Using PBE in VASP, I calculate the density of states near the Fermi level of one candidate at a time, looking among 8 crystals of space group P-4m2 for a value of 0.719 states/eV per atom within 0.010 states/eV per atom. Before these calculations, all structures were relaxed with PBEsol. Known values of the mean atomic mass for the candidates:

| candidate | mean atomic mass (u) |
|---|---|
| RbCrCuN2 | 46 |
| NbFeCo3Cu3 | 65 |
| Co2Ni3Cu3 | 61 |
| HfNbO4 | 56 |
| La3Sc3Hg2C2 | 98 |
| Y2Ti2S3O3 | 42 |
| Fe2Co3Ni3 | 58 |
| Fe2Co3Pt3 | 109 |

Guide for the choice: in earlier results for crystals of space group P-4m2, crystals with a higher mean atomic mass have mostly had a higher density of states near the Fermi level.

I start with Fe2Co3Pt3, which gives 0.821 states/eV per atom.

Above the target, so the next candidate should have a lower mean atomic mass. La3Sc3Hg2C2, at 98 u, gives 0.782 states/eV per atom.

That is too high, so I turn to a crystal with a lower mean atomic mass: NbFeCo3Cu3, at 65 u. It gives 0.616 states/eV per atom.

After three runs, I find no untried candidate with a mean atomic mass between 65 u and 98 u, which is the range where the results so far and the search rule place the wanted crystal. The closest result was that of La3Sc3Hg2C2, at 0.782 states/eV per atom.